**Screening crystals of three elements by longitudinal speed of sound**

Sought is a crystal among 12 crystals of three elements whose longitudinal speed of sound lies within 0.10 km/s of 3.36 km/s. Calculations use PET-MAD-S 1.6 in UPET 0.3.1, one candidate after another. From earlier calculations, the candidates have the mean nearest-neighbour distances shown in the table.

| candidate | mean nearest-neighbour distance (Å) |
|---|---|
| Ta3VB4 (Cm) | 2.1060 |
| CsLaTe2 (R-3m) | 3.4020 |
| Hg2SeS (P6_3mc) | 2.6006 |
| CaLiIn2 (F-43m) | 3.1392 |
| In2CuAg (Pmm2) | 2.8169 |
| TaNb2C3 (P-3m1) | 2.2363 |
| Li2In2Ag (R3m) | 2.8333 |
| Ta2NbW5 (I4/mmm) | 2.7796 |
| TaNbRu6 (P4/mmm) | 2.7391 |
| In6SbAs5 (Pm) | 2.6524 |
| In2CS (R-3m) | 2.4834 |
| Ga3InAs4 (P-43m) | 2.4911 |

Earlier results for crystals of three elements show that those with a larger mean nearest-neighbour distance mostly have a lower longitudinal speed of sound. This guides the choice of the next candidate.

For Ga3InAs4, the first candidate, the calculation gives 4.49 km/s.

Too high. Next is Ta2NbW5, chosen for its larger mean nearest-neighbour distance of 2.7796 Å, and it gives 4.20 km/s.

Above the target: a larger mean nearest-neighbour distance is needed, and Li2In2Ag, at 2.8333 Å, gives 3.35 km/s.

Since this result meets the target within the tolerance, this crystal is the answer.